## Searching crystals that contain arsenic for a given band gap

Aim: among 11 crystals that contain arsenic, find one with a band gap of 2.11 eV, within 0.10 eV. Candidates are calculated one by one with HSE06 in VASP 6.6.1. The structures had been relaxed beforehand with PBEsol. The table lists the mean atomic mass of each candidate, which is already known.

| candidate | mean atomic mass (u) |
|---|---|
| ScAlAs2 (P3m1) | 55.4 |
| AlGa2InSb2AsP (Cm) | 78.8 |
| Al2InAs3 (Cmc2_1) | 65.6 |
| Al2GaAs2P (Cm) | 50.8 |
| SrZnCdAs2 (P3m1) | 83.1 |
| Pb2BiAsO6 (P4/mmm) | 79.4 |
| BaNaCeAsO6 (F-43m) | 47.1 |
| LiBeAs (P4/nmm) | 30.3 |
| AlIn3As3P (Pm) | 78.4 |
| BaLi2MgAsPO8 (P3) | 29.2 |
| Ga3InAs4 (P-43m) | 78.0 |

For crystals that contain arsenic, earlier results link a higher mean atomic mass with a smaller band gap in most cases. That trend steers the choice of candidate. First candidate: ScAlAs2. It gives 2.26 eV. Too high. The next candidate should have a higher mean atomic mass, so Al2InAs3 (65.6 u) is tried. It gives 2.06 eV. This is the crystal that was looked for, so the search ends here.